Search over pressure for a prescribed volume per atom in SiSn3O8 (Cmmm)

The aim is to find the pressure at which the volume per atom of SiSn3O8 (Cmmm) equals 10.392 Å³ to within 0.040 Å³. Calculations were performed with rigid-ion Morse in LAMMPS 22 Jul 2025. Calculations are available only at 0, 5, 10, 15 and 20 GPa.

The search starts at 5 GPa, with a result of 10.767 Å³. Because pressure lowers the volume per atom and the present value is too high, setting 15 GPa was taken next. It gave 10.388 Å³. The deviation from the target of 10.392 Å³ is within the tolerance, and the search ends after two runs.